The task is to find the biaxial strain in the (100) plane that brings the maximum zone-centre phonon frequency without LO shift of SnO2 (rutile) to 848 cm⁻¹ within 1 cm⁻¹. I use rigid-ion Morse in LAMMPS 22 Jul 2025 for each run. The settings available to me are 0, +1, +2 and +3 %, and nothing in between.

My first calculation is at 0 %, and the result is 857 cm⁻¹. Starting from the extreme setting gave a value that is too high, so I move inward to +1 %. The result is 848 cm⁻¹. The result lies within the tolerance, and I end the search.